The task is to find, among 12 crystals of three elements, a crystal whose mean nearest-neighbour distance is 2.648 Å to within 0.020 Å. The mean nearest-neighbour distance is computed with r2SCAN in GPAW 26.7.0, one crystal after another. As a guide we use the mean atomic mass, known for all candidates and listed below.

| candidate | structure | mean atomic mass (u) |
|---|---|---|
| YPtAs | half-Heusler | 119.6 |
| Ni4Sb3S5 | R3 | 63.4 |
| Zr2HfO6 | I4/mmm | 50.8 |
| ZrTiNb | P-6m2 | 77.3 |
| Si5GeSn2 | Pm | 56.3 |
| FeNiPt2 | P3m1 | 126.2 |
| GaTlSe2 | I4/mcm | 108.0 |
| ZrPtSi | half-Heusler | 104.8 |
| Ta3Nb2C5 | C2/m | 78.9 |
| AlGa2Co3 | I4/mmm | 57.2 |
| Mn2AlCo | F-43m | 48.9 |
| ZrCoBi | half-Heusler | 119.7 |

Among crystals of three elements, a higher mean atomic mass has so far mostly gone with a larger mean nearest-neighbour distance. This guides the choice of the next candidate.

For Zr2HfO6, the first crystal we calculate, the mean nearest-neighbour distance is 2.195 Å.

The result is below target, so YPtAs, with a higher mean atomic mass of 119.6 u, is next. It gives 2.765 Å.

The linear estimate through the last two points is a mean atomic mass of about 105.5 u. We calculate ZrPtSi, whose mean atomic mass of 104.8 u is closest, and get 2.645 Å.

We have found the crystal we were looking for, after three runs.